Problem: 8 crystals of space group P4/nmm that contain oxygen are candidates for a Young's modulus of 84.1 GPa, within 5.0 GPa. We calculate them one by one with PET-OMat-S in UPET 0.3.1.

Start from mean nearest-neighbour distance, known for each candidate from earlier calculations.

```
candidate  mean nearest-neighbour distance (Å)
WPO5                                      1.66
HfWO4                                     2.19
LaFeBiO                                   2.53
YClO                                      2.53
LaClO                                     2.66
LaMnBiO                                   2.68
MoO3                                      1.80
MgZnO2                                    2.13
```

Earlier results for crystals of space group P4/nmm that contain oxygen show mean nearest-neighbour distance and Young's modulus mostly moving in opposite directions: a larger mean nearest-neighbour distance, a lower Young's modulus. The next candidate is chosen accordingly.

The first candidate is WPO5, with a Young's modulus of 211.7 GPa. This is too high, so a crystal with a larger mean nearest-neighbour distance comes next: HfWO4, with a mean nearest-neighbour distance of 2.19 Å. It gives 333.4 GPa. The result for HfWO4 moved away from the target, against the rule of thumb, so mean nearest-neighbour distance is not all that counts. The search goes on. Since the value is too high, LaClO follows, its mean nearest-neighbour distance being larger at 2.66 Å. It yields 82.2 GPa. Its value matches 84.1 GPa within the tolerance, so this is the crystal looked for.